Cu2SnPbS5 (P3m1): finding the pressure that gives a chosen volume per atom

This section determines the pressure at which Cu2SnPbS5 (P3m1) attains a volume per atom of 18.7 Å³, with a tolerance of 0.1 Å³. All runs use rev-vdW-DF2 in VASP. Runs are possible at 0, 0.5, 1 and 2 GPa and at no other setting.

A first calculation at 0 GPa gives 19.4 Å³. At this stage the value is too high. Because pressure lowers the volume per atom, the search moves to 1 GPa. The result is 19.0 Å³. A linear estimate from the last two runs puts the target near 1.75 GPa. We run at 2 GPa, the closest available setting, and obtain 18.7 Å³. This lies within the tolerance. The search ends here.